Searching among crystals that contain arsenic for a chosen density

Which of 12 crystals that contain arsenic has a density of 5.23 g/cm³, within 0.07 g/cm³? Calculations with MACE-MPA-0+D3(BJ) in MACE 0.3.16, one candidate at a time, can find out. The mean atomic mass of every candidate is already known and is listed below.

```
candidate           mean atomic mass (u)
GaIn3As4 (P-43m)                    89.2
BaMg2As2 (P-3m1)                    67.2
Ga2InSb2As (Cm)                     95.5
Zn2As2O7 (C2/m)                     35.7
B2SbAs (P-4m2)                      54.6
InTl3CdAs4Se (R3m)                 121.9
Ga5AsP4 (R3m)                       54.7
In3AsP2 (I-4m2)                     80.2
Al6GaInAs8 (P1)                     59.1
Al3SbAs2 (Imm2)                     58.8
Al2BAs2P (I-4m2)                    40.9
GaIn4SbAs4 (Imm2)                   95.0
```

Previous results offer a hint for crystals that contain arsenic: where the mean atomic mass is higher, the density is mostly higher too.

The search starts with Al2BAs2P, which gives 3.60 g/cm³.

Since the value is below the target, GaIn3As4 follows, its mean atomic mass of 89.2 u being higher. It returns 5.43 g/cm³.

Joining the last two results with a straight line points to a mean atomic mass of roughly 83.9 u. That makes In3AsP2, with 80.2 u, the next choice. It returns 4.97 g/cm³.

After three runs, the search ends without a match. Judging by the results so far and the rule that steered the search, the crystal being sought should have a mean atomic mass between 80.2 u and 89.2 u, yet none of the untried candidates falls in that range. The nearest result came from GaIn3As4, at 5.43 g/cm³.